### The volume per atom of SiGe (Pm) as a function of strain along [001] under uniaxial stress: search for the target value

For SiGe (Pm), the strain along [001] under uniaxial stress giving a volume per atom of 21.45 Å³ within 0.02 Å³ is located with PBEsol calculations in GPAW. Runs are restricted to -3, -2, -1 and 0 %, and no other settings can be used.

The first run, at −3 %, gives 21.08 Å³. It is known that stretching a crystal usually gives it more volume. With the current value too low, −1 % was therefore chosen next, and 21.32 Å³ was obtained. Linear estimation from the last two runs gives about +0.1 %. The run is made at 0 %, the closest available, with the result 21.44 Å³. With this, 21.45 Å³ is matched within the tolerance after three runs, and the search is closed.